For Sr2InSbN4 (C2/m), the question is which biaxial strain in the (001) plane gives a density of 6.387 g/cm³ within 0.010 g/cm³. It is answered with PBE calculations, run in VASP. Runs are possible at -1.5, -0.75, 0, +0.75 and +1.5 %, and not at any setting in between.

Starting at −1.5 %, the calculation gives 6.629 g/cm³. It is known that stretching a crystal usually lowers its density. As the value obtained so far is too high, the search moves to −0.75 %, and the result there is 6.569 g/cm³. A straight line through the last two runs reaches the target at about +1.53 %. The nearest available setting is +1.5 %, which gives 6.386 g/cm³. Since this falls within the tolerance, the search is complete after three runs.

For reference, all of these runs are collected in the following table in the order they were carried out.

\begin{tabular}{lr}
\hline
strain (\%) & density (g/cm³) \\
\hline
-1.5 & 6.629 \\
-0.75 & 6.569 \\
1.5 & 6.386 \\
\hline
\end{tabular}